We look for the biaxial strain in the (001) plane at which the density of TaNbN2 (Pmm2) reaches 10.94 g/cm³, within 0.02 g/cm³, using PBE in CP2K. Any run has to use one of 0, +1, +2 and +3 %.

At 0 %, the first result is 11.44 g/cm³. It is known that stretching a crystal usually lowers its density. As the current value is too high, the search moves to +2 % and obtains 11.11 g/cm³.

The linear estimate from the last two runs is about +3.0 %. At +3 %, the nearest setting available, the result is 10.95 g/cm³. That is close enough to the target of 10.94 g/cm³, and the search stops here.